## Finding the biaxial strain in its plane at which Sb2Te2S (single layer) reaches a target electron affinity

Calculations with r2SCAN in VASP were used to determine the biaxial strain in its plane at which Sb2Te2S (single layer) attains an electron affinity of 4.151 eV, within 0.030 eV. Within this study, runs can be made at -2.4, -1.2, 0, +1.2 and +2.4 % and at no other setting.

Our initial setting of 0 % gives 4.300 eV.

To establish a direction after this too-high value, we calculated at -1.2 %, obtaining 4.157 eV.

The result agrees with the target of 4.151 eV within the tolerance, so the search stopped here.